At which strain along [001] under uniaxial stress does the density of MoB (I4_1/amd) equal 8.450 g/cm³, within 0.007 g/cm³? The question is answered by PET-OMat-S calculations in UPET. No settings other than 0, +1, +2 and +3 % are accessible to calculation.

The search begins at +2 %, where the result is 8.469 g/cm³.

At this stage the result was too high. It is known that stretching a crystal usually lowers its density. Accordingly, the search moved to +3 %, where the calculated value was 8.434 g/cm³.

The search ended without a matching setting. The results for +2 % and +3 %, adjacent among the available settings, bracket the target of 8.450 g/cm³, yet both lie outside the tolerance. The nearest result, 8.434 g/cm³, belongs to +3 %, and a straight line between the two results reaches the target at approximately +2.5 %.